Search among crystals that contain niobium for a specified transverse speed of sound

To find which of 15 crystals that contain niobium reaches a transverse speed of sound of 2.22 km/s (within 0.09 km/s), candidates were run one by one with PET-OMAD-S in UPET. The table below lists the mean nearest-neighbour distance of each candidate, taken from earlier calculations.

| candidate | structure | mean nearest-neighbour distance (Å) |
|---|---|---|
| Ta4NbVN6 | P-6 | 2.063 |
| TaNbN | P3m1 | 2.156 |
| NbAg3Te2S2 | Cmm2 | 2.481 |
| NbAl10W | R-3 | 2.721 |
| Hf2Ta2NbC5 | Imm2 | 2.231 |
| ScNbGe2Te8 | Cm | 2.735 |
| NbInO4 | P2/c | 1.955 |
| HfTa6NbC4 | Cm | 2.185 |
| Ta2NbAl2W3 | C2 | 2.588 |
| TaNbMo2 | Cmmm | 2.748 |
| Hf5Nb3N8 | P2/m | 2.195 |
| Ta2Nb2VN5 | C2/m | 2.134 |
| NbFeBi | half-Heusler | 2.601 |
| TiNbGe2 | Cmmm | 2.593 |
| NbW2Mo | C2/m | 2.737 |

Within crystals that contain niobium, the mean nearest-neighbour distance and the transverse speed of sound have tended to move in opposite directions: those with a larger mean nearest-neighbour distance mostly have a lower transverse speed of sound. This informs the choice.

1. A first calculation for NbW2Mo returns 2.53 km/s.
2. Next, TaNbMo2, picked for its larger mean nearest-neighbour distance of 2.748 Å because the last value was too high. It returns 2.25 km/s.

The crystal meets the requirement, so no further candidates are checked. Total: two runs.